Finding a crystal with a wanted band gap among crystals that contain caesium

Target: a band gap of 3.40 eV, within 0.20 eV, among 13 crystals that contain caesium. Candidates are computed one by one using rSCAN in GPAW 26.7.0. These calculations use structures relaxed with PBE.

The known mean atomic mass of each candidate:

| candidate | mean atomic mass (u) |
|---|---|
| CsGaS2 (C2/c) | 66.7 |
| Cs4SnS4 (P-43m) | 86.5 |
| CsYCdTe2Se (Cmcm) | 111.4 |
| Cs2S (antifluorite) | 99.3 |
| CsGa3 (I-4m2) | 85.5 |
| CsRb2Sn3Br9 (P-3m1) | 91.9 |
| CsYCdTe3 (Cmcm) | 119.5 |
| Cs2SnI3Cl3 (Fmm2) | 96.8 |
| CsK3Cl4 (Pm-3m) | 49.0 |
| Cs2NaBiF6 (Fm-3m) | 61.2 |
| CsLiTa2O6 (R3m) | 59.8 |
| Cs2NaInF6 (Fm-3m) | 51.8 |
| CsKFe4As4 (Cmmm) | 69.5 |

For crystals that contain caesium, earlier results mostly pair a higher mean atomic mass with a smaller band gap, and this guides the search. The search begins with CsGa3, at 0.17 eV. Too low. Next is CsK3Cl4, with the lower mean atomic mass of 49.0 u, giving 5.16 eV. A straight line through the last two results puts the target at a mean atomic mass of about 61.9 u. Closest among those left is Cs2NaBiF6 (61.2 u), which gives 5.48 eV. Cs2NaBiF6 took the value further from the target despite its mean atomic mass, so the rule of thumb has limits here. We continue. Since the value is too high, we pick CsKFe4As4 with its higher mean atomic mass (69.5 u) and obtain 0.00 eV. A linear estimate from the last two results points to a mean atomic mass near 64.4 u, so we take CsGaS2 (66.7 u), the nearest remaining, and get 3.47 eV. The target, 3.40 eV, is met within tolerance, so the search ends with this crystal after five runs.